The task is to find the share of O replaced by S for which the lattice parameter b of MgZn4O5 (Imm2) equals 18.70 Å, allowing 0.10 Å. Runs are done with PBEsol in the unnamed plane-wave code. We are restricted to 0, 40, 60, 80 and 100 %. Any other setting cannot be run.

Began at 0 % and got 16.10 Å. A value below the target at the end of the range leaves only one direction open. The run with 40 % comes next and gives 17.24 Å.

Drawing a straight line through the last two points puts the target near 91 %. The closest setting on offer is 100 %. Result: 19.17 Å. From a linear estimate the target lies at about 85 %. The run at 80 %, as near as is available, gives 18.43 Å. Result: no setting found. 80 % and 100 % bracket the target of 18.70 Å but both miss it by more than the tolerance, and no setting lies between them. Best is 80 % (18.43 Å). Linear estimate for the target: about 87 %.

For reference, the full list of runs, in the sequence they were done:

```
share replaced (%),b (Å)
0,16.10
40,17.24
100,19.17
80,18.43
```